## Picking one of the crystals that contain indium by its formation energy

The task is to find which of 10 crystals that contain indium has a formation energy of -0.29 eV/atom, within 0.04 eV/atom. The formation energy is calculated one candidate at a time with PBEsol in Quantum ESPRESSO 7.5.

For each candidate, the mean atomic mass is already known, as listed below.

| candidate | structure | mean atomic mass (u) |
|---|---|---|
| CrIn2O4 | spinel | 49.38 |
| GaIn5Sb3As2P | Pm | 99.16 |
| GaIn2N3 | Cmcm | 56.90 |
| YZn2InSi2N6 | P1 | 39.56 |
| RbBaInP2 | P-4m2 | 79.91 |
| InCuBr3 | P2_1/c | 83.62 |
| Al2Ga3InN6 | R3 | 38.50 |
| In2Cu2Te3S | C2 | 96.45 |
| Ga2InN3 | Cmc2_1 | 49.38 |
| Al4InN5 | R3m | 29.28 |

For crystals that contain indium, earlier results suggest a trend: the mean atomic mass and the formation energy tend to rise together, so those with a higher mean atomic mass mostly have a higher formation energy. This guides which one to pick.

The search begins with InCuBr3. Its formation energy is -0.59 eV/atom. The value is too low. Going to a higher mean atomic mass leads to GaIn5Sb3As2P at 99.16 u, which gives -0.11 eV/atom. A straight line through the last two results puts the target at a mean atomic mass of about 93.33 u. Of the crystals left, In2Cu2Te3S comes nearest (96.45 u), and it gives -0.27 eV/atom. That is close enough to -0.29 eV/atom, so the search stops with this crystal.